At what thickness of a film with (001) faces does the electron affinity of NaBF4 (Cmcm) come to 1.13 eV, within 0.01 eV? I answered this with HSE06@PBE calculations in GPAW. All structures had first been relaxed with r2SCAN, and these relaxed structures were then used for the calculations. In practice, runs were possible at the following settings and no others: 3.5, 6.9, 10.4 and 13.8 Å.

The first run, at 3.5 Å, gives 1.32 eV. The first run used the setting at one end of the available range, and the value it gave was too high. This meant that only the settings on one side of it were left to try, so the next run used 10.4 Å, which gave 1.06 eV. With the target between the results for 3.5 Å and 10.4 Å, a run at 6.9 Å was the obvious next step. It gives 1.13 eV. The result is within the tolerance of the target, so the search finished after three runs.